### Which of the crystals that contain fluorine meets a set elastic constant C44

This search looked for an elastic constant C44 of 10 GPa, within 1 GPa, among 10 crystals that contain fluorine. The elastic constant C44 was computed candidate by candidate with SevenNet-l3i5 in SevenNet.

The volume per atom of each candidate was known from earlier calculations and is listed below.

| candidate | structure | volume per atom (Å³) |
|---|---|---|
| HfZnF6 | Fm-3m | 16.67 |
| LiScF4 | R-3m | 11.45 |
| CsRbGeF6 | P3m1 | 18.90 |
| MgZnF4 | P-42_1m | 11.76 |
| InSbF6 | R-3 | 17.26 |
| Rb2NaCrF6 | Fm-3m | 15.78 |
| BaCeO2F2 | R3m | 16.97 |
| Sr2Ti2P2OF2 | I4/mmm | 17.44 |
| KMgF3 | cubic perovskite | 13.31 |
| Cs2CdF4 | I4/mmm | 22.26 |

The search drew on earlier results for crystals that contain fluorine, in which a larger volume per atom mostly coincided with a lower elastic constant C44. The search began with Rb2NaCrF6, which gave 21 GPa. Since the value exceeded the target, Sr2Ti2P2OF2 was chosen for its larger volume per atom of 17.44 Å³. Its result was 34 GPa. For Sr2Ti2P2OF2, the value went the wrong way despite the rule of thumb. The volume per atom alone did not decide the outcome, and the search went on. Since the value exceeded the target, Cs2CdF4 was chosen for its larger volume per atom of 22.26 Å³. Its result was 10 GPa. The match was found here, after three runs.